Which of 14 crystals that contain nitrogen has a minimum direct gap of 5.21 eV, within 0.20 eV, is determined with HSE06 in VASP, the minimum direct gap being calculated for one candidate at a time.

The table below gives the mean atomic mass, which is known beforehand for each candidate.

| candidate | mean atomic mass (u) |
|---|---|
| ScBN2 (P3m1) | 20.9 |
| HC2N3 (Cmc2_1) | 11.2 |
| GaBN2 (P-4m2) | 27.1 |
| Li2TiN2 (P-3m1) | 18.0 |
| GaSiCN (P3m1) | 31.0 |
| YSc2InN4 (P4mm) | 43.7 |
| BeCN2 (I-42d) | 12.3 |
| CsNO3 (R3m) | 39.0 |
| InN (zinc blende) | 64.4 |
| KN3 (R-3m) | 20.3 |
| MgGeN2 (I-42d) | 31.2 |
| MgCN2 (P6_3/mmc) | 16.1 |
| Ca2PN3 (Cmce) | 25.5 |
| ZnSnN2 (R-3m) | 53.0 |

Earlier results for crystals that contain nitrogen show that a higher mean atomic mass mostly goes with a smaller minimum direct gap. This is used to guide the choice. The search starts with Li2TiN2, giving 2.63 eV. The value lies below the target. The next candidate, HC2N3, has a lower mean atomic mass (11.2 u) and yields 6.49 eV. The last two results, joined by a straight line, suggest a mean atomic mass of about 13.5 u. Among those left, BeCN2 (12.3 u) is closest, and it gives 5.19 eV. This crystal is therefore the one sought, and the search is ended.